The aim is to find the pressure that gives TaNbP2 (P-6m2) a Fermi velocity of 3.466 ×10⁵ m/s, to within 0.004 ×10⁵ m/s. We run calculations with PBE in CP2K to find it. The runs are limited to 0, 4, 8 and 16 GPa.

The first run is at 0 GPa. It gives 3.515 ×10⁵ m/s. The search started at one end of the range, and the result was too high. That leaves only the settings on one side. I chose 4 GPa for the next run. The result was 3.493 ×10⁵ m/s. We draw a straight line through the last two results. It meets the target at about 8.9 GPa. So we run at 8 GPa, the closest available setting, and get 3.467 ×10⁵ m/s. This is within the tolerance, and the search is finished.

Table of all runs, in the order they were carried out:

```
pressure (GPa)  mean Fermi velocity (×10⁵ m/s)
0                                        3.515
4                                        3.493
8                                        3.467
```